Using PBE in GPAW 26.7.0, we search for the strain along [001] under uniaxial stress at which the uniaxial stress of In3Cu4Sn (Pmm2) equals 2.5 GPa, give or take 0.2 GPa. Calculations are available only at -2.4, -1.2, +1.2 and +2.4 %, so the answer has to be one of these settings.

The search opens with a run at -1.2 %, which gives -1.2 GPa. The value so far is too low. Since more stretching needs more tensile stress, the next setting to try is +1.2 %, which gives 1.2 GPa. A straight line through the last two runs reaches the target at about +2.5 %. The nearest available setting is +2.4 %, which gives 2.5 GPa. That is close enough to 2.5 GPa, and the search stops after three runs.

The complete sequence of runs is set out in the following table.

| strain (%) | uniaxial stress (GPa) |
|---|---|
| -1.2 | -1.2 |
| 1.2 | 1.2 |
| 2.4 | 2.5 |